# Search over strain along [001] under uniaxial stress for a set mean nearest-neighbour distance in ScAlB2N4 (Pm)

For ScAlB2N4 (Pm), the strain along [001] under uniaxial stress is varied until the mean nearest-neighbour distance comes within 0.0009 Å of 1.6359 Å. All runs use PBEsol in VASP. No setting other than -3, -2, -1 and 0 % is open for a run.

The first calculation is done at 0 %. It gives 1.6526 Å. A value that is too high calls for a change of setting. It is known that stretching a crystal usually moves its atoms apart. This points to −1 %. With −1 %, the value is 1.6469 Å. By a straight line through the last two results, the target lies at about −2.9 %. −3 % is the nearest setting that can be used. It gives 1.6354 Å. This lies close enough to the target of 1.6359 Å. The search stops after three runs.